**A target maximum zone-centre phonon frequency without LO shift sought within crystals of space group Pm-3m**

The question addressed here is which of 9 crystals of space group Pm-3m reaches a maximum zone-centre phonon frequency without LO shift of 1292.8 cm⁻¹, with a tolerance of 10.0 cm⁻¹. It is answered by calculating the maximum zone-centre phonon frequency without LO shift with vdW-DF-C09 in SIESTA 5.4.2, candidate by candidate. Each candidate is listed below with its previously known mean atomic mass.

| candidate | mean atomic mass (u) |
|---|---|
| NiRu3Si8 | 48.88 |
| Ca3SbAs | 63.38 |
| Sr3SiO | 61.39 |
| MgSc3O | 35.03 |
| Ti3NiSi8 | 35.58 |
| SrB6 | 21.78 |
| Ti3NbN4 | 36.57 |
| Sc3ZnO | 43.25 |
| Sc3CuO | 42.88 |

The search is guided by earlier results for crystals of space group Pm-3m: in these, a higher mean atomic mass is mostly accompanied by a lower maximum zone-centre phonon frequency without LO shift.

The initial calculation, for NiRu3Si8, returns 367.4 cm⁻¹.

Too low. The search turns to MgSc3O, whose mean atomic mass of 35.03 u is lower, and finds 427.3 cm⁻¹.

With the value too low, SrB6 is chosen next for its lower mean atomic mass of 21.78 u. The calculation returns 1286.5 cm⁻¹.

The result is within the tolerance, and the search ends with this crystal.